La (P6_3/mmc): finding the pressure that gives a target density of states near the Fermi level

The question addressed by these PBEsol calculations in the unnamed plane-wave code is at which pressure the density of states near the Fermi level of La (P6_3/mmc) equals 1.497 states/eV per atom, within a tolerance of 0.005 states/eV per atom. Only the settings 0, 0.5, 1, 1.5 and 2 GPa were available for the runs.

Starting from 0 GPa, the first result is 1.523 states/eV per atom. The opening run sat at one end of the available settings, and the value it produced was too high. The remaining candidates all lie on one side, so 1 GPa comes next. Its result is 1.474 states/eV per atom. A linear estimate from the last two results places the target near 0.53 GPa, so the next run is at 0.5 GPa, the closest available setting. It yields 1.498 states/eV per atom. Since this falls within the tolerance, the search is finished.